The aim is to find, by calculation with PBEsol in Quantum ESPRESSO 7.5, the biaxial strain in the (010) plane for which the mean nearest-neighbour distance of Ge6TeSe5 (C2/m) equals 2.744 Å within 0.004 Å. Calculations are available at -3, -2, -1 and 0 % and at no other settings.

We begin at 0 %, where the calculation yields 2.761 Å. So far the result is too high. It is known that stretching a crystal usually moves its atoms apart, and this points the search toward -2 %. The value there is 2.730 Å. Drawing a straight line through the two latest points, one expects the target at roughly -1.1 %. At -1 %, the nearest setting available, the calculation gives 2.752 Å. For the target of 2.744 Å, the search ends without a match. The adjacent settings -2 % and -1 % fall on either side of it, neither within the tolerance. Closest is -1 %, at 2.752 Å, and a straight line between the two results meets the target near -1.4 %.